It was to be determined which of 10 crystals of space group C2/m that contain selenium has a mean nearest-neighbour distance of 3.15 Å within 0.01 Å. Candidates were calculated one after the other using UPET 0.3.1 at the PET-OMAD-S level. The table below gives the previously known mean atomic mass of each candidate.

| candidate | mean atomic mass (u) |
|---|---|
| Sn8TeSe7 | 102 |
| Cd3Pb9Te6Se4S2 | 139 |
| Pb8TeSe7 | 146 |
| Pb2TeSe | 155 |
| Ge8TeSe7 | 79 |
| Ti5Te2Se2 | 72 |
| Na2MgSnSe4 | 63 |
| Ge3Sn2Se5 | 85 |
| Pb5Se3S2 | 134 |
| Pb6Te5Se | 163 |

Since, for crystals of space group C2/m that contain selenium, a higher mean atomic mass has mostly been accompanied by a larger mean nearest-neighbour distance in earlier results, candidates are chosen with this in view.

The search was started with Sn8TeSe7. Its mean nearest-neighbour distance was found to be 2.98 Å.

A result below the target was obtained, so Cd3Pb9Te6Se4S2 was selected, having a higher mean atomic mass of 139 u. The calculation gave 2.99 Å.

Since the last result was too low, a candidate with a higher mean atomic mass was taken. For Pb6Te5Se (163 u), 3.16 Å was obtained.

For Pb6Te5Se, 3.16 Å was obtained, which lies within the tolerance. The search was thus completed after three runs.